Search over biaxial strain in the (001) plane for a target density in KLaTi2O6 (P4/mmm)

The task is to find the biaxial strain in the (001) plane at which the density of KLaTi2O6 (P4/mmm) reaches 5.30 g/cm³, within 0.02 g/cm³, using PBEsol calculations in VASP 6.6.1. The available settings were limited to -2.4, -1.2, 0, +1.2 and +2.4 %.

Starting at 0 %, the calculation gives 5.21 g/cm³.

The value so far is too low. Since stretching a crystal usually lowers its density, the next setting is −1.2 %, which gives 5.29 g/cm³. This is within the tolerance, and the search ends after two runs.